Sought among 11 crystals of three elements: a density of 8.4 g/cm³, within 0.2 g/cm³. Candidates are calculated one at a time with PBE in GPAW. Already known mean atomic mass per candidate:

```
candidate         structure  mean atomic mass (u)
Si2SnSe6                 C2                 72.08
LiMgSn         half-Heusler                 49.98
YMn6Ge6              P6/mmm                 65.72
CdGeN2                 P3m1                 53.26
TaWC                   C2/m                125.60
LaB2C2               P4/mbm                 36.91
YInPd          half-Heusler                103.38
BaPtGe                P2_13                135.01
Sn2TeSe              P4/mmm                111.00
Ti3MoSi8               P2/m                 38.69
CsSrF3     cubic perovskite                 55.50
```

In earlier results for crystals of three elements, mean atomic masses and densities mostly rise together: a higher mean atomic mass usually means a higher density. This guides the choice.

1. First candidate: LaB2C2, 5.3 g/cm³.
2. Since the result falls short, the next pick has a higher mean atomic mass: Si2SnSe6 at 72.08 u, yielding 4.1 g/cm³.
3. Against the rule of thumb, the result for Si2SnSe6 moved away from the target. Mean atomic mass alone does not decide it. Search continues. Since the target is undershot, the next candidate is Sn2TeSe, whose mean atomic mass is higher at 111.00 u, and it returns 6.1 g/cm³.
4. Below the target, so a higher mean atomic mass is tried next. BaPtGe, at 135.01 u, gives 8.4 g/cm³.

This crystal is the one looked for, and the search ends here.